Finding the pressure that gives MoSe2 (P6_3/mmc) the wanted density

For MoSe2 (P6_3/mmc), the density should come to 7.260 g/cm³, within 0.020 g/cm³, and the task is to find the pressure that does this. Calculations are made with PBE+D3(BJ) in VASP 6.6.1. For reference, the settings that can be run are 0, 1, 2 and 4 GPa. Values in between cannot be computed directly.

Starting at 0 GPa, the calculation gives 7.120 g/cm³. So far the result is too low. It is known that pressure raises the density. That points to 1 GPa as the next setting, and it gives 7.256 g/cm³. The target of 7.260 g/cm³ is now met within the tolerance, so the search ends after two runs.